### Which strain along [001] under uniaxial stress gives FeS2 (Pnnm) the wanted density

The aim is the strain along [001] under uniaxial stress at which the density of FeS2 (Pnnm) comes to 5.061 g/cm³, within 0.006 g/cm³. The runs use PBEsol in VASP. Only the settings -1.5, 0, +1.5 and +3 % can be computed.

A first calculation at 0 % returns 5.103 g/cm³. The current value is too high, and stretching a crystal usually lowers its density. This points to +3 % as the next setting. It gives 5.020 g/cm³. A straight line through the two latest results meets the target near +1.5 %, so the next run uses +1.5 % and gives 5.062 g/cm³. This matches the target within the tolerance. The search ends here, after three runs.